This search finds the thickness of a film with (110) faces for which BaTe (rock salt) reaches an ionisation energy of 3.65 eV, with a tolerance of 0.03 eV. Runs use PBE in SIESTA 5.4.2. Before the calculations, each structure was relaxed with PBEsol. The available settings are limited to 4.9, 9.8, 14.7 and 19.7 Å. No other values can be run.

Starting at 4.9 Å gives 4.11 eV.

The first run already used a setting at the end of the range, and its value came out too high. That leaves only the settings on one side of it, so the next run uses 14.7 Å. It gives 3.55 eV.

Next is 9.8 Å, between 4.9 Å and 14.7 Å, which bracket the target. It gives 3.64 eV.

The target is met within the tolerance, which ends the search.